Among 12 crystals that contain carbon, we look for one whose effective electron mass equals 0.63 mₑ to within 0.05 mₑ. The effective electron mass is calculated with PBE in GPAW 26.7.0, one candidate after another.

Earlier calculations provide the band gap for each of the candidates, and we collect these values in the table that follows.

| candidate | structure | band gap (eV) |
|---|---|---|
| BaTeCNCl | P2_1/m | 2.705 |
| HfSn3C4 | P-43m | 1.807 |
| NbAlC2 | P6_3mc | 0.572 |
| Si2SnC3 | Imm2 | 1.103 |
| CdCO3 | R-3c | 2.666 |
| Si9SnC2 | P3 | 0.634 |
| TiSiCO6 | P2 | 3.657 |
| GeSnC14 | Amm2 | 1.850 |
| Ag2CO3 | P2_1/m | 0.489 |
| Si3Sn2C5 | Cm | 1.108 |
| HfSi4C5 | R3m | 1.270 |
| CaCN2 | R-3m | 3.605 |

Among crystals that contain carbon, a larger band gap has mostly gone together with a larger effective electron mass in earlier results. We use this trend to decide which candidate to try next. The search opens with Si2SnC3, whose calculated effective electron mass is 0.29 mₑ. To raise the result, a candidate with a larger band gap is selected: HfSn3C4 (1.807 eV), giving 0.62 mₑ. That falls within the tolerance, so the search ends here with this crystal after two runs.